The task is to find the pressure at which the volume per atom of Si3SnO8 (Fmm2) reaches 19.7 Å³, within 0.1 Å³. This is determined by calculations with WC in SIESTA 5.4.2. Calculations are available only at the following settings: 0, 1, 2, 3 and 4 GPa.

A first calculation at 0 GPa yields 20.2 Å³. The last value is too high. Because pressure lowers the volume per atom, the search moves to 2 GPa. The result there is 19.7 Å³. This meets the target of 19.7 Å³ within the tolerance, and the search stops here.